This search covers 11 crystals of three elements. The goal is an elastic constant C44 of 36 GPa within 2 GPa, and we calculate candidates one at a time using r2SCAN+D4 in VASP 6.6.1.

For each candidate, the mean nearest-neighbour distance from earlier calculations is as follows.

| candidate | mean nearest-neighbour distance (Å) |
|---|---|
| K4SeS (R-3m) | 3.22 |
| CsCdSb (P4/nmm) | 3.25 |
| CsKSe (half-Heusler) | 3.51 |
| In2AsP (R-3m) | 2.77 |
| GaAlSb2 (P3m1) | 2.65 |
| CsKS (half-Heusler) | 3.39 |
| K2IBr (P4/mmm) | 3.54 |
| KCdSb (P4/nmm) | 3.17 |
| CsKTe (half-Heusler) | 3.73 |
| GaAlAs2 (P3m1) | 2.44 |
| InB3N4 (P-43m) | 1.71 |

In earlier results for crystals of three elements, the ones whose mean nearest-neighbour distance is larger mostly have an elastic constant C44 that is lower, so the mean nearest-neighbour distance is a useful guide here. Our first calculation is for GaAlSb2 and gives 26 GPa. Below the target. GaAlAs2 has a smaller mean nearest-neighbour distance, 2.44 Å, and gives 36 GPa. So this is the one, and no further candidates need checking.